# Finding the pressure that gives Co2Ni2As3P (Pmm2) a chosen lattice parameter c

My aim was to find the pressure for which the lattice parameter c of Co2Ni2As3P (Pmm2) comes to 5.847 Å with an accuracy of 0.010 Å. I did this with PET-MAD-S 1.6 in UPET 0.3.1. My calculations are limited to the settings 0, 5, 10, 15 and 20 GPa.

I began with a run at 0 GPa, which gave 6.047 Å. The value so far was too high. Since pressure usually shortens the lattice parameters, I moved to 10 GPa, which gave 5.935 Å.

A straight line through the last two runs reaches the target at about 17.9 GPa. The nearest setting I could use was 20 GPa, and it gave 5.850 Å. That is close enough to the target of 5.847 Å, and the search ended after three runs.